Which strain along [001] under uniaxial stress gives Ga2In2SbAs2P (Pmm2) the wanted volume per atom

The question for Ga2In2SbAs2P (Pmm2) is which strain along [001] under uniaxial stress gives a volume per atom of 26.20 Å³ within 0.01 Å³. Runs with revPBE+D3(BJ) in CP2K settle it. We can run the calculation at -1.6, -0.8, 0, +0.8 and +1.6 %, but not at any other setting.

Starting from 0 %, the calculation returns 26.07 Å³. Setting +0.8 % is tried next and gives 26.13 Å³. The choice follows from the last result being too low, since stretching a crystal usually gives it more volume. Drawing a straight line through the last two points gives about +1.73 %. The nearest setting we can use, +1.6 %, yields 26.20 Å³. That meets the target of 26.20 Å³ within the tolerance. The search ends after three runs.